# Locating the biaxial strain in the (001) plane at which GaIn3Sb2As2 (Fmm2) reaches a set in-plane stress

Find the biaxial strain in the (001) plane for which the in-plane stress of GaIn3Sb2As2 (Fmm2) is 1.0 GPa, to within 0.1 GPa. The in-plane stress comes from PET-MAD-S 1.6 calculations in UPET 0.3.1. The available settings are -1.5, -0.75, +0.75 and +1.5 %. There are no runs at any other setting.

At +0.75 %, the result is 0.6 GPa. We know that more stretching needs more tensile stress. With the current value too low, that points to +1.5 %, and the run there gives 1.0 GPa. That meets the target of 1.0 GPa within the tolerance, which ends the search.